Solving for the pressure at which WPI (P-6m2) reaches a target density

The target is a density of 10.36 g/cm³ for WPI (P-6m2), within 0.04 g/cm³. The setting to vary is the pressure. Each run uses PBE+D3(BJ) in GPAW 26.7.0. We can run the calculation at 0, 2, 4 and 8 GPa, and at no other setting.

A run at 0 GPa comes first. It returns 9.61 g/cm³. The value so far is too low. We know that pressure raises the density. The next setting is therefore 4 GPa. It gives 10.03 g/cm³. Draw a straight line through the last two points. It meets the target near 7.1 GPa. At 8 GPa, the closest setting, we get 10.38 g/cm³. The target of 10.36 g/cm³ is met within the tolerance. The search stops here.

The runs are summarized in the following table. They appear in the order in which they were carried out.

| pressure (GPa) | density (g/cm³) |
|---|---|
| 0 | 9.61 |
| 4 | 10.03 |
| 8 | 10.38 |